Among 12 crystals that contain titanium, we look for one with a maximum zone-centre phonon frequency without LO shift of 613.01 cm⁻¹ within 20.00 cm⁻¹, calculating candidates one at a time with PET-OMat-S in UPET 0.3.1.

The known mean atomic mass of the candidates is as follows:

| candidate | structure | mean atomic mass (u) |
|---|---|---|
| Ti3Ag5 | P4/mmm | 85.37 |
| TiTa2IrO8 | Imm2 | 60.83 |
| HfTi2WO8 | Pmmm | 48.84 |
| Ti2N | rutile | 36.58 |
| Ti2SnB | P6_3/mmc | 56.31 |
| TiAl2GaSb4 | P-4m2 | 82.32 |
| TiNb2Al9 | C2/m | 39.71 |
| Ti4Ni4Si3Ge | Pm | 48.59 |
| Ti2MnIr | P4/mmm | 85.72 |
| SrTiZnNi2 | Amm2 | 63.65 |
| TiVMnCu | P4mm | 54.32 |
| TiTaCo6 | P-6m2 | 72.80 |

Earlier results for crystals that contain titanium show that those with a higher mean atomic mass mostly have a lower maximum zone-centre phonon frequency without LO shift, which guides the choice.

First, TiTaCo6 is calculated, giving 269.93 cm⁻¹.

Being too low, the result calls for a lower mean atomic mass. TiNb2Al9, with 39.71 u, gives 374.68 cm⁻¹.

Too low. The next candidate has a lower mean atomic mass: Ti2N, at 36.58 u, gives 620.86 cm⁻¹.

It is thus the crystal sought, identified after three runs.